# Selection among crystals that contain bismuth by minimum direct gap

Among 12 crystals that contain bismuth, we seek a crystal whose minimum direct gap equals 1.39 eV to within 0.08 eV. Candidates are calculated one after the other with PW91, using SIESTA 5.4.2.

From earlier calculations, the formation energy of the candidates is as follows.

```
candidate,formation energy (eV/atom)
Sc2AlBiO6 (R32),-2.6902
NaBiTe2 (R-3m),-0.5767
LiBiTe2 (R-3m),-0.5568
LiCr4BiO8 (I-4m2),-2.0089
ScAlBi2O6 (R3),-2.2774
TaBiO4 (C2/c),-2.3585
ScBiO3 (R3c),-2.4155
AlBiO3 (R3c),-2.1070
LiBiO2 (I4_1/amd),-1.3973
LuSc2BiO6 (R32),-2.9536
AlBiO3 (R-3c),-2.1247
LaAlBi2O6 (R3),-2.1303
```

In earlier results for crystals that contain bismuth, the formation energy and the minimum direct gap mostly move in opposite directions, a higher formation energy corresponding to a smaller minimum direct gap. This trend directs the search.

1. ScAlBi2O6 is calculated first and gives 2.83 eV.
2. Too high a result calls for a higher formation energy. The candidate LiBiO2, at -1.3973 eV/atom, gives 0.64 eV.
3. Being below the target, the result points to a crystal with a lower formation energy. For LiCr4BiO8, with -2.0089 eV/atom, the calculation gives 1.42 eV.

The crystal thus meets the target of 1.39 eV, and no further candidate is examined.